### Screening films that contain tellurium for a given ionisation energy

Among 10 films that contain tellurium, we look for one with an ionisation energy of 3.892 eV, within 0.060 eV. Each candidate is calculated in turn with LDA in SIESTA 5.4.2.

Known from earlier work, the mean nearest-neighbour distance of each candidate is shown below.

```
candidate        crystal structure                     film  mean nearest-neighbour distance (Å)
GaInTe5(100)                   I-4                   11.9 Å                                2.696
Pb2TeSe(11-20)                R-3m                    4.4 Å                                2.881
BaSrTe2(110)                     –   9 Å, Ba at the surface                                3.257
Hg3TeS2(110)                     –    7 Å, S at the surface                                2.622
ZnHgTeSe(11-20)               P3m1                    4.3 Å                                2.490
ZnHg2Te2Se(100)               Imm2                    4.4 Å                                2.587
Cd2TeS(110)                      –    9 Å, S at the surface                                2.568
SnPb2TeSe2(110)             I4/mmm                    9.2 Å                                2.981
Zn3TeSe2(10-10)                  –  10 Å, Te at the surface                                2.457
GaInTeS(100)                Pmn2_1                    8.2 Å                                2.583
```

For films that contain tellurium, previous calculations show a trend: as the mean nearest-neighbour distance rises, the ionisation energy mostly falls. A larger mean nearest-neighbour distance therefore suggests a lower ionisation energy. The first candidate is Cd2TeS(110), with an ionisation energy of 5.658 eV. Since the value exceeds the target, BaSrTe2(110) follows, with a larger mean nearest-neighbour distance of 3.257 Å. It yields 3.891 eV. With a value this close to the target of 3.892 eV, this crystal is the answer, found after two runs.